Screening crystals that contain lead for a wanted maximum atomic spin moment

Target: a maximum atomic spin moment of 3.4 μB, within 0.1 μB, for one of 10 crystals that contain lead. Calculations are done one at a time with r2SCAN in the unnamed code. Listed here: volume per atom for every candidate, taken from earlier calculations.

```
candidate	structure	volume per atom (Å³)
FeCo2Pb	Heusler	14.0
FePb	P6/mmm	20.6
NbRuPb2O6	P4/mmm	12.9
ZrRuPb2O6	Fm-3m	13.3
RePbF6	R-3m	13.8
VPb2O4	I4/mmm	13.5
FeRu2Pb	Heusler	15.5
TiRuPb2O6	I4/m	12.2
In5Fe6Pb	Immm	18.8
FePbO2	P4/mmm	14.1
```

For crystals that contain lead, earlier results link a larger volume per atom with a larger maximum atomic spin moment in most cases. Candidates are picked with this in mind.

Run 1 is TiRuPb2O6. Result: 1.1 μB. The result is below target. Next comes FeRu2Pb, whose volume per atom is larger at 15.5 Å³, and it gives 3.4 μB. That matches. Search done after two runs.